The target is a volume per atom of 8.40 Å³ for B2PN (P-4m2), with a tolerance of 0.01 Å³. The setting varied is biaxial strain in the (001) plane, and each point is calculated with PBEsol in Quantum ESPRESSO. The accessible settings are limited to -1.5, -1, -0.5 and 0 %.

At 0 %, the first calculation yields 8.53 Å³.

Because stretching a crystal usually gives it more volume, a value that is too high points to -0.5 % as the next setting. That run gives 8.47 Å³.

A straight line through the last two results puts the target near -1.08 %. We run the nearest available setting, -1 %, and get 8.40 Å³.

With the result this close to 8.40 Å³, within the tolerance, no further runs are needed. The search took three runs.